Task: among 15 crystals that contain phosphorus, find one with a maximum zone-centre phonon frequency without LO shift of 697.5 cm⁻¹, within 20.0 cm⁻¹. Method: PBEsol. Program: the unnamed code. One candidate per run. For each candidate, earlier calculations provide the bulk modulus. These values are listed below.

| candidate | bulk modulus (GPa) |
|---|---|
| IrGeP (Pmn2_1) | 186.38 |
| AlB3As2P2 (R3m) | 120.81 |
| Cu2PS4 (I-42m) | 46.92 |
| VWPC (R3m) | 242.62 |
| AlGa3PN3 (Cm) | 147.81 |
| B7Sb2As2P3 (R3m) | 136.88 |
| TaWMoP3 (P-6) | 236.32 |
| Ga7Sb2As2P3 (R3m) | 67.37 |
| Ga2In5P7 (R3m) | 70.23 |
| In6Sb3As2P (P3m1) | 49.15 |
| ZnSnSbP (I2_12_12_1) | 57.54 |
| NbAlPC (P3m1) | 138.47 |
| LaP (rock salt) | 77.76 |
| LaCrPO (P4/nmm) | 95.60 |
| LaNiBP (P4/nmm) | 115.39 |

The choice uses a trend seen before in crystals that contain phosphorus. Crystals of this kind with a higher bulk modulus mostly have a higher maximum zone-centre phonon frequency without LO shift.

Start with IrGeP. The run gives 460.6 cm⁻¹. This is too low. The next choice is VWPC, whose bulk modulus is higher, at 242.62 GPa. It gives 704.1 cm⁻¹. It meets the target of 697.5 cm⁻¹ within the tolerance. The search stops after two runs.